Which of these 12 crystals that contain bromine has a band gap of 7.063 eV, within 0.200 eV? We calculate the band gap one candidate at a time, using PBE0@PBE in GPAW. Structures were not relaxed in these runs. They had been relaxed earlier with PBEsol.

The mean atomic mass of each candidate is already known:

<table>
<tr><th>candidate</th><th>structure</th><th>mean atomic mass (u)</th></tr>
<tr><td>KBrF6</td><td>R-3</td><td>29</td></tr>
<tr><td>NaBrF6</td><td>R-3</td><td>27</td></tr>
<tr><td>Cs2Pb2BrCl5</td><td>Cmmm</td><td>94</td></tr>
<tr><td>BaSrLi2Br6</td><td>P4/mmm</td><td>72</td></tr>
<tr><td>LiBrF6</td><td>R-3</td><td>25</td></tr>
<tr><td>K2BrCl</td><td>R-3m</td><td>48</td></tr>
<tr><td>K2SnBr6</td><td>Fm-3m</td><td>75</td></tr>
<tr><td>Ca4BrClF6</td><td>Pm</td><td>32</td></tr>
<tr><td>Cs2LiBiBr6</td><td>Fm-3m</td><td>96</td></tr>
<tr><td>BaAlGaBr2O3</td><td>P-62c</td><td>55</td></tr>
<tr><td>LiBr</td><td>rock salt</td><td>43</td></tr>
<tr><td>Li4Br3Cl</td><td>Pm-3m</td><td>38</td></tr>
</table>

The choice follows a trend seen in earlier results. For crystals that contain bromine, those with a higher mean atomic mass mostly have a smaller band gap.

BaSrLi2Br6 is calculated first and gives 5.176 eV. Too low, so we look for a lower mean atomic mass. Li4Br3Cl has 38 u. It gives 7.382 eV. The last two results, on a straight line, point to a mean atomic mass of about 43 u. LiBr (43 u) is nearest and gives 7.063 eV. The target was 7.063 eV. This crystal meets it, so the search stops.